Finding which of the 8 crystals of space group P2_1/m has a minimum direct gap of 0.60 eV, within 0.10 eV, meant calculating the candidates one after the other, which I did with PBEsol in SIESTA. Before these calculations, the structures were relaxed with PBE. I started from the known mean atomic mass of each candidate, listed in the table below.

| candidate | mean atomic mass (u) |
|---|---|
| TaNbO5 | 51 |
| ZrTiO4 | 34 |
| CaMgH4 | 11 |
| Ge2SiN4 | 33 |
| ZrTiS4 | 45 |
| PbSeO3 | 67 |
| GeSn2N4 | 52 |
| Si2GeN4 | 26 |

In earlier results for crystals of space group P2_1/m, the ones with a higher mean atomic mass mostly have a smaller minimum direct gap, so I picked candidates with that in mind.

For CaMgH4, the first one I calculated, the result was 3.00 eV.

This was too high, which called for a higher mean atomic mass. I chose ZrTiS4 at 45 u, and the result was 0.55 eV.

This is therefore the crystal the search was meant to find, reached after two runs.